Among 10 films that contain fluorine, one with an electron affinity of 3.9 eV, within 0.1 eV, is sought. Each candidate gets its own PBE calculation in Quantum ESPRESSO. Mean nearest-neighbour distance of each candidate, from earlier calculations:

| candidate | crystal structure | film | mean nearest-neighbour distance (Å) |
|---|---|---|---|
| SnF2(001) | P4_12_12 | 8.5 Å | 2.11 |
| Ca2NF(11-20) | R-3m | 7.1 Å | 2.29 |
| RbNaTiF6(110) | F-43m | 12.0 Å | 2.04 |
| Rb2LiFeF6(11-20) | P-3m1 | 12.1 Å | 2.11 |
| Y2ClF(11-20) | R3m | 7.4 Å | 2.44 |
| Ca2PbF6(10-10) | P-3m1 | 10.4 Å | 2.30 |
| CsKF2(110) | P4/mmm | 5.8 Å | 2.73 |
| MgNiF4(100) | Cmmm | 9.9 Å | 1.98 |
| Sr2NF(11-20) | R-3m | 7.6 Å | 2.44 |
| Cd3Cl2F4(111) | – | 10 Å, Cl at the surface | 2.44 |

Guide for the choice: in earlier results for films that contain fluorine, mean nearest-neighbour distance and electron affinity mostly move in opposite directions, a larger mean nearest-neighbour distance with a smaller electron affinity. First candidate: SnF2(001), with an electron affinity of 2.0 eV. That is below the target, so the next candidate should have a smaller mean nearest-neighbour distance: MgNiF4(100), whose mean nearest-neighbour distance is 1.98 Å. It gives 6.6 eV. Linear estimate from the last two results: a mean nearest-neighbour distance of about 2.06 Å. Next is RbNaTiF6(110) (2.04 Å), the closest left, with 3.9 eV. This is the crystal sought, and the search ends.